For Cu (hcp) we search for the biaxial strain in the (0001) plane that gives a volume per atom of 11.203 Å³ within 0.030 Å³. Each run is a PBEsol calculation in VASP. Calculations can be done at -2, -1, 0, +1 and +2 %, and at no other setting.

A first calculation at 0 % yields 11.358 Å³.

Our last value was too high, and since stretching a crystal usually gives it more volume, we know where to look next. The run at -1 % gives 11.205 Å³.

That meets the target of 11.203 Å³ within the tolerance, so no further runs are needed.